Calculations with PBEsol in GPAW 26.7.0 serve to find the share of Se replaced by Te that brings the mean nearest-neighbour distance of TiSeS (single layer) to 2.5022 Å, to within 0.0030 Å. Calculations are available only at 0, 25, 50, 75 and 100 %, so the answer must be chosen from these settings.

The first run, at 0 %, gives 2.4606 Å. The opening run, at the outermost setting, returned a value that is too low. The remaining candidates all lie on one side of it, so 25 % follows, with a result of 2.4632 Å. As the previous step helped but did not suffice, the setting is moved on to 75 %. The result is 2.5015 Å. The target of 2.5022 Å is thereby reached within the tolerance, after three runs in total.